We want a crystal with a formation energy of 0.912 eV/atom, within 0.090 eV/atom, from a list of 9 crystals of space group Pm-3m that contain phosphorus. Method: r2SCAN, program: GPAW, one candidate per run.

The table below gives the mean nearest-neighbour distance of each candidate, taken from earlier calculations.

| candidate | mean nearest-neighbour distance (Å) |
|---|---|
| Sc4AsP3 | 2.680 |
| Y3InP4 | 2.832 |
| Sc4As3P | 2.719 |
| CaP6 | 2.328 |
| Y3TlP4 | 2.848 |
| Al4As3P | 2.607 |
| SrP6 | 2.327 |
| Al4AsP3 | 2.554 |
| YP6 | 2.334 |

Among crystals of space group Pm-3m that contain phosphorus, a larger mean nearest-neighbour distance mostly goes with a lower formation energy in earlier results. We use that to guide the choice.

Al4As3P goes first and gives -0.282 eV/atom.

That falls short. Trying a smaller mean nearest-neighbour distance with YP6 (2.334 Å) gives 0.958 eV/atom.

This one fits 0.912 eV/atom within the tolerance, so the search ends here after two runs.